### Crystals that contain nitrogen: picking one by its Debye temperature

Which of these 10 crystals that contain nitrogen has a Debye temperature of 460.9 K, within 10.0 K? We find out by running SevenNet-0 in SevenNet on one candidate at a time.

We start with what we have, the mean atomic mass of every candidate:

| candidate | structure | mean atomic mass (u) |
|---|---|---|
| YAl4N5 | R-3m | 27 |
| Fe2CoRhN | P4/mmm | 58 |
| AlGa3In2N6 | P3m1 | 46 |
| TaZn2N3 | C2/m | 59 |
| TaVN2 | Imm2 | 65 |
| GeSnN2 | P2_1/c | 55 |
| Lu3Si5N9O | Pbcm | 45 |
| ZrTiMoN3 | P3m1 | 46 |
| Hf2CN | P4/mmm | 96 |
| HfTi2Nb2N5 | R3m | 53 |

We lean on a trend from earlier results. In crystals that contain nitrogen, the ones with a higher mean atomic mass mostly show a lower Debye temperature, and that tells us where to look.

First up is Lu3Si5N9O. It comes out at 581.0 K. The result is above the target, so we go for a higher mean atomic mass. With TaVN2, at 65 u, we get 490.2 K. Since we're above the target, we try Hf2CN, with its higher mean atomic mass of 96 u. It gives 454.2 K. Here we find it: this is the crystal we are after.